For Si11Sn (C222), we look for the biaxial strain in the (001) plane at which the in-plane stress comes to -1.973 GPa, allowing 0.300 GPa either way. We use PBEsol in VASP 6.6.1 for each calculation. For this question, the runs are limited to -1.5, -0.75, +0.75 and +1.5 %. Other settings cannot be computed here.

We start at +1.5 % and get 2.918 GPa. The value so far is too high. Since more stretching needs more tensile stress, the next run uses +0.75 %, and it gives 1.696 GPa. A linear estimate based on the last two runs points to about -1.50 %. At -1.5 %, the nearest available setting, the result is -3.302 GPa. Following a straight line through the last two runs, the target should be at about -0.90 %. So we try -0.75 %, the nearest available setting, and get -1.764 GPa. That is close enough to the target of -1.973 GPa, so the search stops here after four runs.